At which biaxial strain in the (001) plane does the volume per atom of AlGaPN (Cm) come to 14.95 Å³, within 0.03 Å³? This was answered with r2SCAN calculations in VASP. Runs were possible only at -1.6, -0.8, 0, +0.8 and +1.6 %.

The search started at 0 %, which gave 15.09 Å³. The value so far was too high. Since stretching a crystal usually gives it more volume, the next run used −1.6 %, which gave 14.80 Å³. A straight line through the two latest runs gave about −0.77 % for the target, so the next run was at −0.8 %, the closest available. It gave 14.94 Å³. As this lay within the tolerance, the search stopped here, having used three runs.